The question is at which strain along [001] under uniaxial stress the uniaxial stress of VCo2NiSi2 (P2_1/m) reaches -1.0 GPa, within 0.2 GPa. Calculations with PET-OMat-S in UPET 0.3.1 answer it. Each run must use one of the settings -1, -0.5, +0.5 and +1 %.

Run one is at -1 %. It gives -2.2 GPa.

The value so far is too low. It is known that more stretching needs more tensile stress. The next setting is chosen on the side this points to. That setting is +0.5 %. It gives 1.1 GPa.

A linear estimate from the last two runs puts the target near -0.45 %. The run is made at -0.5 %, the closest setting. The result is -1.1 GPa.

The result matches the target of -1.0 GPa within the tolerance. The search stops after three runs.